Tungsten vacancies: screening by defect formation energy

The question here is which of the 12 tungsten vacancies comes to a defect formation energy of 3.32 eV, to within 0.10 eV. Calculations are done one candidate at a time, with PBE+D3(BJ) in VASP 6.6.1. Values of outward shift of the neighbours from earlier calculations are listed for every candidate below.

```
candidate   crystal structure                                                                 defect  mean outward shift of neighbours (Å)
WMoSe2S2                 P3m1                                            W vacancy, cell of 23 atoms                                -0.037
WSe2                 P6_3/mmc  W vacancy, +0.8% biaxial strain in the (0001) plane, cell of 23 atoms                                -0.024
W3MoSe8                  Pmm2                              W vacancy (site 2 of 3), cell of 23 atoms                                -0.036
W3MoSe7S                 P3m1                              W vacancy (site 1 of 3), cell of 35 atoms                                -0.058
W2Mo2Se3S5               P3m1                              W vacancy (site 1 of 2), cell of 35 atoms                                 0.045
WMoO4                   P-6m2                                            W vacancy, cell of 23 atoms                                 0.069
W2Mo2SeS7                  Cm                     W vacancy (next to 4 S and 2 Se), cell of 23 atoms                                -0.010
NbWSe2S2                 P3m1                                            W vacancy, cell of 23 atoms                                 0.013
TaWSe2S2                 P3m1                                            W vacancy, cell of 23 atoms                                 0.014
WMoS4                     R3m                                            W vacancy, cell of 23 atoms                                -0.010
TaWTeS3                  P3m1                                            W vacancy, cell of 23 atoms                                -0.112
W2TeS3                   Imm2                              W vacancy (site 3 of 3), cell of 23 atoms                                 0.021
```

The choice was guided by earlier results for tungsten vacancies: where the outward shift of the neighbours is larger, the defect formation energy is mostly higher as well.

A first calculation for the W vacancy in W2Mo2Se3S5 returns 6.21 eV. As the result exceeds the target, the next candidate has a smaller outward shift of the neighbours. The W vacancy in TaWTeS3 (-0.112 Å) yields 3.27 eV. That matches 3.32 eV closely enough, so the search stops after two runs.